### Y4Sc3InN8 (P2/m): setting the density by strain along [001] under uniaxial stress

Calculations in VASP 6.6.1 with PBEsol are used here. They should find the strain along [001] under uniaxial stress at which Y4Sc3InN8 (P2/m) reaches a density of 5.70 g/cm³, within 0.01 g/cm³. We may pick from -2, -1, 0, +1 and +2 %. No other setting can be run.

We start at 0 %. The result is 5.77 g/cm³.
Our value is too high. Because stretching a crystal usually lowers its density, the search moves toward +1 %. That run gives 5.73 g/cm³.
The linear estimate from the last two runs is +1.8 %. Nearest to that is +2 %, which gives 5.70 g/cm³.
This is within the tolerance. The search ends.